Calculations with CHGNet 0.3.0 in the chgnet package are used to search 9 crystals that contain sulfur. The target is a bulk modulus of 105.1 GPa, with a tolerance of 2.0 GPa. One candidate is calculated at a time.

The table below gives the mean nearest-neighbour distance of each candidate, taken from earlier calculations.

```
candidate    structure  mean nearest-neighbour distance (Å)
Cd2SeS           P-4m2                                 2.60
LaS          rock salt                                 2.94
CrSO6           P4/mmm                                 1.68
BaHfSO2         P4/mmm                                 2.39
MgMnSO              Cm                                 2.27
FeCuSO            P3m1                                 2.08
ZrSO             P2_13                                 2.27
CdS        zinc blende                                 2.57
Mg2Cd3S5         I-4m2                                 2.51
```

For crystals that contain sulfur, earlier results indicate that the mean nearest-neighbour distance and the bulk modulus tend to move in opposite directions. This informs which candidate to try.

First, LaS is calculated. Its bulk modulus is 81.2 GPa. This is too low. The next candidate should have a smaller mean nearest-neighbour distance. We take Cd2SeS, with a mean nearest-neighbour distance of 2.60 Å. It gives 48.1 GPa. The rule of thumb fails for Cd2SeS. Its result lies further from the target. So the mean nearest-neighbour distance is only a partial guide, and the search continues. Since the value lies below the target, CrSO6 is chosen for its smaller mean nearest-neighbour distance of 1.68 Å. It yields 106.0 GPa. This crystal meets the requirement, and the search ends.